The aim was to find the pressure at which the lattice parameter b of Al3InAs2P2 (Pmm2) reached 3.9895 Å, within 0.0020 Å. Calculations with PET-OMAD-S in UPET 0.3.1 were used. Runs were possible only at 0, 0.5, 1 and 1.5 GPa.

At 0 GPa, the first run gave 4.0116 Å. The last value came out too high. As pressure usually shortens the lattice parameters, the appropriate side was clear, and 1 GPa produced 3.9935 Å. The direction was right, the step too small. The next run, at 1.5 GPa, gave 3.9849 Å. Results for the neighbouring settings 1 GPa and 1.5 GPa fell on either side of 3.9895 Å, both outside the tolerance, so no setting was found. Interpolating linearly gave about 1.23 GPa. The closest run was 1 GPa, with 3.9935 Å.